Calculations with r2SCAN in VASP 6.6.1 are used to search 10 crystals of space group Cmcm for one with a Grüneisen parameter of 1.655, within 0.050. Only one candidate is calculated at a time.

The following values of the formation energy are available from earlier calculations.

```
candidate  formation energy (eV/atom)
MgSO4                         -2.1531
VGaO4                         -2.3564
ScVO4                         -3.1552
NbSi                          -0.6098
HfSi                          -0.8501
VInO4                         -2.3056
VAlO4                         -2.8767
TiSi                          -0.7947
CdSO4                         -1.5642
ZrSi                          -0.9834
```

Earlier results for crystals of space group Cmcm show that those with a higher formation energy mostly have a larger Grüneisen parameter. This is used to guide the choice of the next candidate. ScVO4 is calculated first. The result is 0.551. This is too low, so a crystal with a higher formation energy is taken next: ZrSi, whose formation energy is -0.9834 eV/atom. It gives 1.587. If the last two results are joined by a straight line, the target corresponds to a formation energy of roughly -0.8408 eV/atom. Among those not yet calculated, HfSi (-0.8501 eV/atom) is nearest, and the result is 1.641. This result is within the tolerance of the target, so the search among the crystals is complete.